# Finding a crystal with a set maximum zone-centre phonon frequency without LO shift among crystals of space group R3m

This brief looks among 9 crystals of space group R3m for one with a maximum zone-centre phonon frequency without LO shift of 419.6 cm⁻¹, with a tolerance of 9.0 cm⁻¹. Runs use SevenNet-0 in SevenNet 0.13.0, one candidate at a time. Earlier calculations supply the following mean nearest-neighbour distances for the candidates.

```
candidate,mean nearest-neighbour distance (Å)
Zn2In2CdO6,2.071
Si5Sn3,2.449
Li2Mg2PN,2.270
HfTiC,2.178
HfTaC,2.227
Zn2Al2CdO6,1.965
AlAuTe2,2.663
Zn2Ga2CdO6,1.997
ZnAlInO4,1.972
```

For crystals of space group R3m, earlier results show mean nearest-neighbour distance and maximum zone-centre phonon frequency without LO shift mostly moving in opposite directions: a larger mean nearest-neighbour distance usually means a lower maximum zone-centre phonon frequency without LO shift. I pick candidates accordingly.

Starting with Zn2In2CdO6, I obtain 612.9 cm⁻¹.

Too high. I pick Si5Sn3, with a larger mean nearest-neighbour distance of 2.449 Å, and get 414.1 cm⁻¹.

It matches the target of 419.6 cm⁻¹, and I stop after two runs.